Question: for which biaxial strain in the (0001) plane is the density of GaInN2 (P3m1) equal to 6.80 g/cm³, within 0.01 g/cm³? I settle it with calculations at the PBEsol level in Quantum ESPRESSO. I can only carry out calculations at -3, -2, -1 and 0 % and at no other setting.

A first run at 0 % yields 6.61 g/cm³. With the value too low, I use the fact that stretching a crystal usually lowers its density and pick -2 % next. This gives 6.80 g/cm³. With this I have met the target of 6.80 g/cm³ after two runs.